I ask at which biaxial strain in the (0001) plane the strain normal to the plane of Al5In2Sb2As5 (R3m) reaches -0.494 %, within 0.100 %, and answer this with PBE calculations in VASP 6.6.1. For this question I was limited to -2, -1, +1 and +2 %.

I begin at -2 %, where I find 1.053 %. At this point my result was too high. It is known that a crystal that is stretched in a plane usually gets thinner across it, so the next setting I chose was -1 %, and it yielded 0.520 %. Drawing a straight line through the two most recent results, I place the target at about +0.9 %. The calculation at +1 %, the closest setting available, yields -0.500 %. The result agrees with -0.494 % within the tolerance, which concluded the search. In total I made three runs.

The runs are summarized below in the order in which they were made.

| strain (%) | normal strain (%) |
|---|---|
| -2 | 1.053 |
| -1 | 0.520 |
| 1 | -0.500 |